We now seek, among 11 crystals that contain iron, a crystal with a volume per atom of 9.51 Å³, allowing 0.30 Å³. The volume per atom is obtained with PET-OMat-S in UPET for one candidate after another. The mean atomic mass is already known for all candidates. It is listed in the following table.

| candidate | structure | mean atomic mass (u) |
|---|---|---|
| FeCl2 | rutile | 42.25 |
| Fe2N | P-3m1 | 41.90 |
| FeNiB2 | I-4m2 | 34.04 |
| MnIn2FeO6 | R3 | 43.64 |
| CrFeB8 | P2/m | 19.43 |
| Fe3Co | R-3m | 56.62 |
| GaFeCo2 | Heusler | 60.86 |
| Fe2CoPdB2 | Pma2 | 49.78 |
| BaFe2SnO6 | P4/mmm | 46.37 |
| CeFeCoGe2 | I-4m2 | 80.03 |
| Fe11NiPt4 | Pmmm | 90.83 |

Earlier results for crystals that contain iron show that those with a higher mean atomic mass mostly have a larger volume per atom. This guides the choice of the next candidate. We begin with MnIn2FeO6 and obtain 11.79 Å³. The result lies above the target. We therefore turn to a crystal with a lower mean atomic mass, namely FeNiB2 (34.04 u), and obtain 7.98 Å³. The two latest results, taken on a straight line, point to a mean atomic mass of roughly 37.90 u. We choose Fe2N, whose mean atomic mass of 41.90 u is the nearest remaining, and obtain 9.53 Å³. This crystal is therefore the one we were looking for.